Which of 10 crystals that contain aluminium has a formation energy of -1.76 eV/atom, within 0.06 eV/atom? The formation energy is calculated for one candidate at a time with r2SCAN in the unnamed plane-wave code. Earlier calculations provide the mean nearest-neighbour distance for every candidate, as shown in the following table.

\begin{tabular}{lrr}
\hline
candidate & structure & mean nearest-neighbour distance (Å) \\
\hline
Lu2YAlN4 & R3m & 2.290 \\
AlGa3In2As6 & P3m1 & 2.480 \\
TiAl6W & P4/mmm & 2.686 \\
Y6Al2C & Fm-3m & 2.618 \\
SrMg2AlIn & I4mm & 2.939 \\
ScAlAg2O4 & P-3m1 & 2.038 \\
Al2In2Sb3As & Amm2 & 2.636 \\
BaMgAl3 & I-4m2 & 2.910 \\
AlBPN & P3m1 & 1.772 \\
Al2GaInBN5 & R3m & 1.818 \\
\hline
\end{tabular}

Among crystals that contain aluminium, a larger mean nearest-neighbour distance has mostly gone with a higher formation energy in earlier results. This trend guides the choice of candidates. Starting with SrMg2AlIn, the calculated formation energy is -0.27 eV/atom. Because the value is too high, the search turns to ScAlAg2O4, which has a smaller mean nearest-neighbour distance (2.038 Å). The calculation gives -2.28 eV/atom. From the last two points, a straight line predicts a mean nearest-neighbour distance of roughly 2.271 Å. The nearest remaining crystal is Lu2YAlN4, with 2.290 Å. It yields -1.74 eV/atom. This value matches -1.76 eV/atom within the tolerance, so this crystal is the one that was looked for.